Among 12 crystals that contain germanium, we look for a shear modulus of 27 GPa within 2 GPa, computing each candidate with SevenNet-l3i5 in SevenNet.

The following table gives the volume per atom of the candidates, as obtained in earlier calculations.

| candidate | volume per atom (Å³) |
|---|---|
| NiRuSiGe (Pm) | 13.71 |
| Mg2GeSnSe6 (R3) | 24.36 |
| Co3PtSi3Ge (R3) | 12.15 |
| PtIr3SiGe3 (Pm) | 15.83 |
| Zn4CdGeO6 (Cm) | 13.71 |
| Co4SiGe3 (Cm) | 13.11 |
| SiGeSnO6 (P1) | 15.15 |
| Si14GeSn (P-4m2) | 21.39 |
| NiPdPt2Ge4 (P2_1) | 16.04 |
| HfSiGe2N4O2 (P1) | 15.12 |
| LuNbGe2O8 (I-4m2) | 12.02 |
| Si3Ge5Sn2 (I-4m2) | 24.59 |

Among crystals that contain germanium, a larger volume per atom has mostly gone together with a lower shear modulus in earlier results, and the search makes use of this.

1. The first candidate is HfSiGe2N4O2, and its shear modulus comes out as 42 GPa.
2. Since the result is too high, we go to a larger volume per atom: PtIr3SiGe3, at 15.83 Å³, gives 38 GPa.
3. To lower the result, we pick NiPdPt2Ge4, whose volume per atom is larger at 16.04 Å³. The calculation gives 28 GPa.

The result lies within the tolerance. We take this crystal as the answer and end the search.